## Among crystals of two elements: a crystal with a target mean nearest-neighbour distance

A mean nearest-neighbour distance of 1.6711 Å is wanted, within 0.0300 Å. The candidates are 9 crystals of two elements. Each is calculated in turn, with Tersoff in LAMMPS. Known values of mean atomic mass are given for all candidates in the following table.

```
candidate          mean atomic mass (u)
Si7Ge (Amm2)                      33.65
Si7C (P-43m)                      26.08
Si9C (I-4)                        26.48
SiC (zinc blende)                 20.05
Si2C (Imm2)                       22.73
SiO2 (Cmcm)                       20.03
SiGe11 (Cm)                       68.92
GaN (wurtzite)                    41.87
SiGe13 (R3m)                      69.45
```

Earlier results for crystals of two elements show that those with a higher mean atomic mass mostly have a larger mean nearest-neighbour distance. This is used to guide the choice.

For SiGe11, taken first, a mean nearest-neighbour distance of 2.4324 Å is found. The value is too high. The next candidate, SiO2 (Cmcm), has a lower mean atomic mass (20.03 u). For it, 1.6398 Å is obtained. The last two results are joined by a straight line. It meets the target near a mean atomic mass of 21.96 u. So Si2C is taken, at 22.73 u, and gives 1.9559 Å. This is too high. So a crystal with a lower mean atomic mass is taken next: SiC, with 20.05 u. It gives 1.8877 Å. The search ends without a match. From the results so far and the search rule, the wanted crystal should have a mean atomic mass between 20.03 u and 20.05 u. No untried candidate falls in this range. The closest result was obtained for SiO2 (Cmcm), at 1.6398 Å.